# How the share of Sn replaced by Ge sets the lattice parameter c of Si7Sn (Cm)

Using UPET with PET-OMat-S, we search for the share of Sn replaced by Ge at which the lattice parameter c of Si7Sn (Cm) comes to 6.85 Å within 0.01 Å. Runs are only possible at the following settings: 0, 33.3, 66.7 and 100 %.

At 33.3 %, the starting point, the result is 6.80 Å. The value is below the target. One run alone cannot tell us the direction, so we try 100 % next and obtain 6.71 Å. That moved away from the target, so we turn around and try 0 %, which yields 6.85 Å. This is close enough to the target of 6.85 Å, within the tolerance, and the search ends after three runs.